Screening of crystals that contain phosphorus for a chosen mean nearest-neighbour distance

Using VASP with PBEsol, mean nearest-neighbour distance is calculated candidate by candidate to find which of 12 crystals that contain phosphorus reaches 2.2433 Å within 0.0300 Å.

Known values of mean atomic mass for all candidates are given in the following table.

```
candidate   structure  mean atomic mass (u)
Al5InPN5         P3m1                 29.23
In6Sb5P            Pm                110.72
Tl2Pt4P3I3       P3m1                138.56
RuP2             Immm                 54.34
TaNb2P3          P3m1                 76.61
AlB3P2N2          R3m                 18.67
KCrP2O7            C2                 24.09
AlGaP2Se8          C2                 65.87
AgPO3           Fd-3m                 37.37
In6AsP5            Cm                 76.56
Ta2VWP4          P3m1                 90.07
B4PN3              Pm                 14.53
```

Earlier results for crystals that contain phosphorus indicate that those with a higher mean atomic mass mostly have a larger mean nearest-neighbour distance, which is used to guide the search.

1. Starting with AlB3P2N2 yields 1.7941 Å.
2. Next is AlGaP2Se8, whose mean atomic mass of 65.87 u is higher. Its result is 2.2630 Å.

The result matches the target of 2.2433 Å, so this crystal is the one sought.